The question addressed here is which of 10 crystals that contain calcium has a formation energy of −2.94 eV/atom, within 0.09 eV/atom. The formation energy is calculated for one candidate at a time with PBE in GPAW 26.7.0.

For each candidate the volume per atom is known from prior calculations, as set out below.

```
candidate	structure	volume per atom (Å³)
SrCaTiNbO6	F-43m	12.58
Ca3TlN	Pm-3m	24.29
CaMgTi2P4	P4/mmm	18.05
CaV2O6	Fm-3m	11.68
Ca2ZrPbO6	P4/mmm	14.55
CaAlAgAs2	Pmmm	27.78
CaSnO3	I4/mcm	12.92
Ca2TiMoO6	Fm-3m	12.05
SrCaTi2O6	Pmm2	12.26
CaV2As2	P-3m1	19.73
```

Earlier results for crystals that contain calcium show that those with a larger volume per atom mostly have a higher formation energy, and this tendency guides the choice of candidates.

The first calculation concerns Ca3TlN and yields a formation energy of −0.63 eV/atom.

The value lies above the target. The next candidate is therefore SrCaTi2O6, with a smaller volume per atom of 12.26 Å³, and its calculation yields −3.10 eV/atom.

A straight line through the last two results places the target at a volume per atom of about 13.04 Å³. Among the remaining candidates, CaSnO3 comes nearest, with 12.92 Å³, and gives −2.17 eV/atom.

This result is too high, so a crystal with a smaller volume per atom is taken next: SrCaTiNbO6, whose volume per atom is 12.58 Å³. It gives −2.96 eV/atom.

The result matches the target of −2.94 eV/atom, so this crystal is the one sought, found after four runs.